Finding the biaxial strain in the (001) plane that gives CdAg (CsCl type) a chosen Fermi velocity

At which biaxial strain in the (001) plane does the Fermi velocity of CdAg (CsCl type) reach 14.991 ×10⁵ m/s, within 0.002 ×10⁵ m/s? Calculations with PBEsol in Elk 10.4.9 answer this. Before these calculations, the structures had been relaxed with another method, r2SCAN. Calculations are available only at the following settings: 0, +0.75, +1.5 and +2.25 %.

Our starting point is +1.5 %, which gives 15.051 ×10⁵ m/s.

The result is too high, but one run says nothing about the direction. A second run at +2.25 % gives 15.088 ×10⁵ m/s.

Taking the last two runs and joining them with a straight line, we expect the target at roughly +0.28 %. The closest available setting, 0 %, gives 14.985 ×10⁵ m/s.

The target lies between the results at 0 % and +1.5 %, so the next run is at +0.75 %, between the two. It gives 14.990 ×10⁵ m/s.

This lies close enough to the target, and we stop here.

Interpolated between the runs, the value would equal 14.991 ×10⁵ m/s at about +0.762 %.